Finding the strain along [100] under uniaxial stress that gives YSc3In2N6 (Cm) a chosen volume per atom

For YSc3In2N6 (Cm), the task is to find the strain along [100] under uniaxial stress at which the volume per atom equals 12.56 Å³ to within 0.01 Å³. The runs below are PBE calculations done in VASP 6.6.1. Calculations are available at -2.25, -1.5, -0.75 and 0 % and at no other settings.

A first calculation at 0 % yields 12.60 Å³. We know that stretching a crystal usually gives it more volume. With the current value too high, this points to −0.75 % as the next setting, which gives 12.56 Å³. With this result close enough to 12.56 Å³, the search ends after two runs.